This search determines the biaxial strain in the (100) plane that gives AlNi2As (Pmc2_1) a density of 6.88 g/cm³ within 0.01 g/cm³. Each run is a PBEsol calculation in VASP 6.6.1. No runs can be made at settings other than 0, +1, +2 and +3 %.

Starting at +1 %, the result is 6.93 g/cm³. The last result is too high. Given that stretching a crystal usually lowers its density, the search moves to +3 %. This setting yields 6.83 g/cm³. The linear estimate from the last two runs is about +2.0 %. The closest setting that can be run is +2 %, and it gives 6.88 g/cm³. The run at +2 % gives 6.88 g/cm³, which meets the target of 6.88 g/cm³ after three runs.